This brief searches 16 germanium-doped crystals that contain silicon for one whose maximum gap near the Fermi level is 0.82 eV, to within 0.10 eV. Each candidate is calculated in turn with PBEsol, using VASP.

Below, the distance to the site's neighbours of each candidate is given as found in earlier calculations.

```json
[
  {"candidate": "HfSiSn2O8", "crystal structure": "Cmm2", "defect": "Ge-doped, cell of 48 atoms", "mean distance to neighbours (Å)": 1.95},
  {"candidate": "ScNbSi2O8", "crystal structure": "I-4m2", "defect": "Ge-doped, cell of 36 atoms", "mean distance to neighbours (Å)": 1.73},
  {"candidate": "ZrHfSi2O8", "crystal structure": "I-4m2", "defect": "Ge-doped, cell of 36 atoms", "mean distance to neighbours (Å)": 1.73},
  {"candidate": "Os2Si3", "crystal structure": "Pbcn", "defect": "Ge-doped, cell of 40 atoms", "mean distance to neighbours (Å)": 2.66},
  {"candidate": "SiC", "crystal structure": "wurtzite", "defect": "Ge-doped, cell of 48 atoms", "mean distance to neighbours (Å)": 1.96},
  {"candidate": "Hf3Si3N8", "crystal structure": "C2", "defect": "Ge-doped, cell of 28 atoms", "mean distance to neighbours (Å)": 1.94},
  {"candidate": "SnSiO4", "crystal structure": "P-42_1m", "defect": "Ge-doped, cell of 24 atoms", "mean distance to neighbours (Å)": 1.92},
  {"candidate": "HfSiO4", "crystal structure": "I4_1/amd", "defect": "Ge-doped, cell of 36 atoms", "mean distance to neighbours (Å)": 2.11},
  {"candidate": "NaGaSi2O6", "crystal structure": "C2/c", "defect": "Ge-doped, cell of 40 atoms", "mean distance to neighbours (Å)": 2.08},
  {"candidate": "Mg2SiSnN4", "crystal structure": "I-4", "defect": "Ge-doped, cell of 32 atoms", "mean distance to neighbours (Å)": 1.88},
  {"candidate": "SrSi6N8", "crystal structure": "Imm2", "defect": "Ge-doped, cell of 30 atoms", "mean distance to neighbours (Å)": 2.30},
  {"candidate": "Zn2SiO4", "crystal structure": "I-42d", "defect": "Ge-doped, cell of 28 atoms", "mean distance to neighbours (Å)": 1.77},
  {"candidate": "KAlSiO4", "crystal structure": "P31c", "defect": "Ge-doped, cell of 42 atoms", "mean distance to neighbours (Å)": 1.74},
  {"candidate": "Si5PbC6", "crystal structure": "Cm", "defect": "Ge-doped, cell of 24 atoms", "mean distance to neighbours (Å)": 2.01},
  {"candidate": "Si4SnC5", "crystal structure": "Cm", "defect": "Ge-doped, cell of 30 atoms", "mean distance to neighbours (Å)": 1.98},
  {"candidate": "ZnSiN2", "crystal structure": "R3m", "defect": "Ge-doped, cell of 28 atoms", "mean distance to neighbours (Å)": 1.76}
]
```

Within germanium-doped crystals that contain silicon, those with a larger distance to the site's neighbours have mostly shown a smaller maximum gap near the Fermi level in earlier results, and this guides the search. The first candidate is Ge-doped HfSiSn2O8, and its maximum gap near the Fermi level comes out as 1.99 eV. Too high. A larger distance to the site's neighbours should help, so Ge-doped HfSiO4 (2.11 Å) comes next and yields 1.57 eV. A linear estimate based on the last two results points to a distance to the site's neighbours of about 2.40 Å, and Ge-doped SrSi6N8, the nearest remaining candidate at 2.30 Å, yields 1.29 eV. A linear estimate from the last two results places the target near a distance to the site's neighbours of 2.62 Å. The closest remaining candidate is Ge-doped Os2Si3 (2.66 Å), which yields 0.85 eV. The result is close enough to 0.82 eV, so this crystal is the one the search was looking for.